To find which of 8 crystals of three elements reaches a band gap of 0.474 eV within 0.080 eV, we ran LDA calculations in Quantum ESPRESSO, one candidate at a time. From earlier calculations we had the following values of formation energy for the candidates.

```
candidate  structure  formation energy (eV/atom)
Zr3TiSe8        Pmm2                       -1.03
LiInO         P4/mmm                       -1.34
VWSi2           Pmmm                       -0.15
AlCo2W        P4/mmm                       -0.35
ZnGeN2           R3m                       -0.31
Ca3W2O9         R-3c                       -2.88
LiAgCl2     I4_1/amd                       -1.25
GaInO3           R3c                       -2.03
```

Among crystals of three elements, a higher formation energy had mostly gone with a smaller band gap in earlier results, and we chose candidates accordingly.

1. For LiAgCl2, the first candidate, the result was 1.357 eV.
2. Too high. The next candidate, AlCo2W, had a higher formation energy of -0.35 eV/atom and came out at 0.000 eV.
3. The result fell short of the target, so we went to Zr3TiSe8, whose formation energy of -1.03 eV/atom is lower. It gave 0.178 eV.

No crystal was found. The rule used for the search, together with the results up to that point, placed the required formation energy between -1.25 eV/atom and -1.03 eV/atom. None of the remaining candidates had a value there. Of the crystals computed, Zr3TiSe8 came closest, with 0.178 eV.